The target is a band gap of 7.0 eV, within 0.2 eV, among 11 crystals of space group R3. We evaluate the candidates singly with G0W0@PBE in VASP 6.6.1. The structures come from a prior relaxation with PBE. For every candidate, we know the mean atomic mass in advance, as the table shows.

| candidate | mean atomic mass (u) |
|---|---|
| Mg2HfSiO6 | 35 |
| MgCdSn2O6 | 47 |
| ZnCdSn2O6 | 51 |
| MgZnSiGeO6 | 29 |
| AlGaIn2S6 | 52 |
| ScGa2BiO6 | 49 |
| ScGa3O6 | 35 |
| Al3InO6 | 29 |
| Sc2AlGaO6 | 28 |
| YScAlInO6 | 37 |
| Mg2SiGeO6 | 25 |

Earlier work on crystals of space group R3 shows the band gap mostly falling as the mean atomic mass rises, so candidates with a higher mean atomic mass are expected to have a smaller band gap.

The first candidate is AlGaIn2S6, and its band gap comes out as 1.4 eV.

The result falls short of the target. We therefore pick Mg2SiGeO6, whose mean atomic mass is lower at 25 u, and obtain 6.9 eV.

It is the crystal the search is after, so no further candidate is checked.